We search for the pressure that brings the lattice parameter a of ZnO (wurtzite) to 3.191 Å, allowing 0.002 Å, using PET-MAD-S 1.6+D3(BJ) in UPET 0.3.1. Runs are possible only at 0, 2.5, 5 and 7.5 GPa, so the answer is limited to these settings.

Starting from 0 GPa, the calculation returns 3.223 Å. Setting 2.5 GPa is tried next and gives 3.206 Å. The choice follows from the last result being too high, since pressure usually shortens the lattice parameters. The straight line through the last two results meets the target at roughly 4.7 GPa. Running at the nearest setting, 5 GPa, gives 3.190 Å. The result is close enough to 3.191 Å, and no further runs are needed.